Searching tungsten vacancies for a chosen defect formation energy

We searched 8 tungsten vacancies for one with a defect formation energy of 3.1 eV, within 0.2 eV, computing the defect formation energy of each candidate in turn with rev-vdW-DF2 in CP2K.

For each candidate the outward shift of the neighbours is already known from earlier calculations:

| candidate | crystal structure | defect | mean outward shift of neighbours (Å) |
|---|---|---|---|
| TaWTe4 | P-6m2 | W vacancy, cell of 23 atoms | -0.035 |
| W4Si5Ge3 | Amm2 | W vacancy (next to 6 Ge and 4 Si), cell of 23 atoms | -0.040 |
| WS2 | P6_3/mmc | W vacancy, cell of 23 atoms | 0.010 |
| NbWS4 | Pmma | W vacancy, cell of 23 atoms | 0.124 |
| WMoTe2Se2 | P3m1 | W vacancy, cell of 23 atoms | 0.006 |
| NbW2MoS8 | Pmm2 | W vacancy (site 1 of 2), cell of 23 atoms | 0.032 |
| TaWS4 | P-6m2 | W vacancy, cell of 23 atoms | 0.041 |
| WMoTe4 | P-6m2 | W vacancy, cell of 23 atoms | -0.047 |

For tungsten vacancies, earlier results show a higher defect formation energy mostly where the outward shift of the neighbours is larger, so this trend guides the search.

A first calculation for the W vacancy in TaWTe4 yields a defect formation energy of 2.3 eV.

The value is below the target, and the next candidate therefore has a larger outward shift of the neighbours. For the W vacancy in WMoTe2Se2, with 0.006 Å, the result is 2.6 eV.

Since the result is too low, we chose the W vacancy in NbW2MoS8, whose outward shift of the neighbours is larger at 0.032 Å, and obtained 6.2 eV.

A linear estimate from the last two results points to an outward shift of the neighbours of about 0.010 Å. Among those left, the W vacancy in WS2 (0.010 Å) is closest, with a result of 3.2 eV.

With this the target of 3.1 eV is met within the tolerance, and this crystal is the answer.